Selecting from crystals that contain thallium by effective hole mass

We are given 11 crystals that contain thallium. We look for one whose effective hole mass equals 0.60 mₑ to within 0.05 mₑ. Each candidate is calculated separately with PBE in VASP.

The table lists the minimum direct gap of each candidate. These values come from earlier calculations.

```
candidate      structure  minimum direct gap (eV)
TlAg2AsO4          I-42m                     1.70
InTlBrCl            P4mm                     1.76
ScTlS2          P6_3/mmc                     1.67
Tl6WO6               R-3                     1.80
AlGaTlP3            Imm2                     0.70
LaLuTl2S4           C2/m                     1.77
Cs2TlBiBr6         Fm-3m                     1.75
TlBr         zinc blende                     3.07
TlAu7O4             C2/m                     0.68
InTlTe2           I4/mcm                     0.76
Tl2SnPbICl5         Pmmm                     1.05
```

Among crystals that contain thallium, a larger minimum direct gap mostly goes with a larger effective hole mass. This is known from earlier results. It helps us choose the next candidate.

1. First we take InTlTe2. Its effective hole mass is 0.44 mₑ.
2. The result falls short of the target. The next candidate should have a larger minimum direct gap. We take Tl2SnPbICl5, whose minimum direct gap is 1.05 eV, and obtain 0.14 mₑ.
3. With Tl2SnPbICl5, the search took a step backwards. The minimum direct gap is evidently not the only influence. We keep searching. We are below the target. We therefore move to a larger minimum direct gap. The candidate Cs2TlBiBr6 has 1.75 eV and gives 0.19 mₑ.
4. That value is too low. A larger minimum direct gap should help, so we try Tl6WO6 (1.80 eV). The result is 0.62 mₑ.

That is close enough to 0.60 mₑ. This crystal is our answer.